At which biaxial strain in the (001) plane does AlGaPN (Cm) reach a strain normal to the plane of 1.44 %, within 0.20 %? We settle this with MACE-MPA-0 calculations done in MACE 0.3.16. We can run the calculation at -1.6, -0.8, +0.8 and +1.6 %, but not at settings between these values.

Our first calculation was done at +1.6 %. It gives -1.48 %.

Our current value was too low. Physics helps here: a crystal that is stretched in a plane usually gets thinner across it. That fixes the side of the next setting, -0.8 %, and the run there gave 0.77 %.

Taking a straight line through the last two runs, we expect the target near -1.51 %. The run at -1.6 %, the nearest setting available, gives 1.53 %.

This lies close enough to the target value of 1.44 %, so no further runs are needed.